Calculations with MACE-MPA-0 in MACE are used to identify which of 9 crystals that contain chromium reaches a maximum zone-centre phonon frequency without LO shift of 726.27 cm⁻¹, within 20.00 cm⁻¹. The candidates are treated one at a time. Previous calculations have established the mean nearest-neighbour distance of all the candidates, which are summarised in the table below.

```
candidate  structure  mean nearest-neighbour distance (Å)
CrFeAs        P4/nmm                                 2.43
Cr3MoSi4          R3                                 2.38
CrMoTeO9        Amm2                                 1.86
CrCoRuSi       F-43m                                 2.51
ZnCr6GeC2     P4/mmm                                 2.08
HfNbCrN3        P3m1                                 2.14
CrFeB8          P2/m                                 1.78
ZrCrN2        P4/mmm                                 2.18
Ca3HfCrO7       I4mm                                 2.06
```

In crystals that contain chromium, as earlier calculations show, a larger mean nearest-neighbour distance mostly coincides with a lower maximum zone-centre phonon frequency without LO shift. The search takes this tendency as its guide.

For CrMoTeO9, the first crystal examined, the result is 822.01 cm⁻¹. Since the value is too high, the next candidate should have a larger mean nearest-neighbour distance. Ca3HfCrO7, with 2.06 Å, gives 723.01 cm⁻¹. This crystal is therefore the one sought, and the search ends here.